At which biaxial strain in the (110) plane does NaTaSO2 (P4/mmm) have a strain normal to the plane of −1.30 %, within 0.10 %? The calculations below, done with MACE-MPA-0+D3(BJ) in MACE, answer this. Settings other than -2, -1, +1 and +2 % cannot be run.

I started at −1 %, which gives 0.66 %. The value so far is too high. Since a crystal that is stretched in a plane usually gets thinner across it, the next run was +2 %, which gave −1.25 %. This meets the target of −1.30 % within the tolerance, and the search stops after two runs.